For ZnNiCu2 (P4/mmm), the strain along [110] under uniaxial stress is to be found at which the Fermi velocity equals 6.30 ×10⁵ m/s to within 0.01 ×10⁵ m/s. The question is answered by calculations with PBE, using GPAW. No settings other than -0.8, 0, +0.8 and +1.6 % were considered in the calculations.

First, a run at +1.6 % is performed, giving 6.35 ×10⁵ m/s.

The extreme setting used first gave too high a value. Consequently, only the settings on one side were left to be tried, and the run with +0.8 % followed, yielding 6.30 ×10⁵ m/s.

This value lies within the tolerance, so the search was concluded after two runs.